# Finding the pressure that brings WTeS (R3m) to a chosen mean nearest-neighbour distance

This search asks which pressure gives WTeS (R3m) a mean nearest-neighbour distance of 2.5148 Å, to within 0.0008 Å. Each step is a PBE+D3(BJ) calculation in VASP. Only the settings 0, 1, 2 and 4 GPa are available for calculation.

We start at 0 GPa and obtain 2.5230 Å. The current value is too high. It is known that pressure usually brings the atoms closer together, so the search shifts to 2 GPa and finds 2.5152 Å. This one is within the tolerance, and the search finishes.